We search for the share of In replaced by Sc that brings the density of InN (rock salt) to 4.750 g/cm³, within 0.200 g/cm³, using r2SCAN calculations in VASP. Calculations are available only at 0, 25, 50, 75 and 100 %.

The first run, at 100 %, gives 4.269 g/cm³. With the value of the first run too low at the extreme setting, the search can proceed in one direction only. It continues with 75 %, giving 5.377 g/cm³. With the target of 4.750 g/cm³ falling between the results for the neighbouring settings 75 % and 100 %, and neither within tolerance, the search ends without a match. The best available setting is 100 %, giving 4.269 g/cm³. The target would be reached at about 89 % on a straight line between the two.